Calculations in VASP 6.6.1 with PBE+U give the formation energy of one candidate at a time. The search covers 11 crystals of space group Pnma. The target is -1.86 eV/atom, within 0.07 eV/atom.

We already have the mean atomic mass for all candidates:

| candidate | mean atomic mass (u) |
|---|---|
| CsEuCl3 | 78 |
| RbMnSbO4 | 47 |
| RbCoCu2O3 | 46 |
| EuZnAl | 81 |
| Gd2AlGe3 | 93 |
| VMnAgO4 | 40 |
| GdMgSn | 100 |
| KCrTl2O3 | 78 |
| MnFeAuO4 | 53 |
| MgVTlO4 | 49 |
| EuCuP2 | 69 |

For crystals of space group Pnma, earlier results help. When the mean atomic mass is higher, the formation energy is mostly higher as well. The choice follows this trend.

For Gd2AlGe3, the first candidate, the calculation gives -0.63 eV/atom. The value is above the target. Next is MnFeAuO4, with a lower mean atomic mass of 53 u. It gives -1.14 eV/atom. Too high. We move to a lower mean atomic mass and pick VMnAgO4 (40 u). The result is -1.89 eV/atom. It meets the tolerance. This crystal is the answer, found after three runs.